### Searching crystals of space group Pnma for a crystal with the wanted minimum direct gap

I search 13 crystals of space group Pnma for a minimum direct gap of 4.35 eV, within 0.30 eV. Each candidate gets its own HSE06@PBE calculation in GPAW 26.7.0. I relaxed the crystal structures beforehand with PBE+D3(BJ), a different method from the one behind these values. For each candidate, the mean atomic mass is already known. The table gives it.

```json
[
  {"candidate": "SbSeI", "mean atomic mass (u)": 109.2},
  {"candidate": "Bi2Se3", "mean atomic mass (u)": 131.0},
  {"candidate": "P2S3", "mean atomic mass (u)": 31.6},
  {"candidate": "P2Se3", "mean atomic mass (u)": 59.8},
  {"candidate": "Bi2S3", "mean atomic mass (u)": 102.8},
  {"candidate": "BiClO", "mean atomic mass (u)": 86.8},
  {"candidate": "BaCl2", "mean atomic mass (u)": 69.4},
  {"candidate": "Bi2Te3", "mean atomic mass (u)": 160.2},
  {"candidate": "SbSeBr", "mean atomic mass (u)": 93.5},
  {"candidate": "Sb2Se3", "mean atomic mass (u)": 96.1},
  {"candidate": "H3OF", "mean atomic mass (u)": 7.6},
  {"candidate": "AlHO2", "mean atomic mass (u)": 15.0},
  {"candidate": "SbOF", "mean atomic mass (u)": 52.3}
]
```

Among crystals of space group Pnma, a higher mean atomic mass mostly goes with a smaller minimum direct gap, according to earlier results. That guides which candidate I try.

First comes Bi2Se3. Its minimum direct gap is 1.39 eV.

Since the result lies below the target, I pick BiClO, whose mean atomic mass is lower at 86.8 u. It gives 4.38 eV.

This meets the target 4.35 eV within the tolerance, and the search ends with this crystal.